Which of the 12 crystals of space group P4mm that contain silver reaches a maximum zone-centre phonon frequency without LO shift of 235.84 cm⁻¹, within 4.00 cm⁻¹? We answer this by calculating candidates one at a time with EAM in LAMMPS.

Earlier calculations already give the bulk modulus for every candidate. These values are collected here.

```
candidate  bulk modulus (GPa)
NiCu2Ag                   113
CoCuAg2                   124
CoCu2Ag3                  119
Cu3Ag3Au2                 126
Co2NiAg                   138
Fe2Ag3Pd3                 143
Ti7Al4Ag3                  83
Co2CuAg                   135
Mg3Ag13                    88
Fe2Co3Ag3                 138
Ag2Au3Pt                  140
Ag3Au2Pd3                 143
```

A useful guide comes from earlier results for crystals of space group P4mm that contain silver: where the bulk modulus is higher, the maximum zone-centre phonon frequency without LO shift is mostly lower. We started with Mg3Ag13, which gives 275.92 cm⁻¹. Since the value is too high, we picked NiCu2Ag, which has a higher bulk modulus of 113 GPa. The result is 246.19 cm⁻¹. The last two results define a straight line that reaches the target at a bulk modulus of about 122 GPa. Among those left, CoCuAg2 is closest (124 GPa), and its result is 238.15 cm⁻¹. This is within the tolerance, so this crystal is the one sought.